Which of 13 crystals that contain aluminium has a band gap of 2.12 eV, within 0.10 eV? The band gap is calculated with rSCAN in VASP, one candidate at a time. Prior to these calculations, all structures were relaxed using PBE. The candidates are listed below together with their known mean atomic mass.

| candidate | structure | mean atomic mass (u) |
|---|---|---|
| VAl3O6 | R3 | 23 |
| Al5Sb4P | R3m | 65 |
| Al3In2Sb4As | Imm2 | 87 |
| AlB2N3 | Cm | 15 |
| YAlGe | Cmcm | 63 |
| Al3Ga2As5 | R3m | 60 |
| AlIn4As4P | Cm | 82 |
| AlInB4N6 | Cm | 22 |
| AlInO3 | R32 | 38 |
| Al3InO6 | Pm | 29 |
| Zr2TiAl | Heusler | 64 |
| Y3Al2InN6 | P3m1 | 43 |
| Ta3NbAl4 | I4/mmm | 93 |

The choice is guided by earlier results for crystals that contain aluminium, in which the band gap is mostly smaller where the mean atomic mass is higher.

For Al5Sb4P, the first candidate, a band gap of 0.52 eV is calculated.

Since the result is too low, a lower mean atomic mass is required. The candidate Al3InO6 (29 u) gives 2.13 eV.

This crystal is accordingly taken as the one that was looked for, and no further crystals are examined.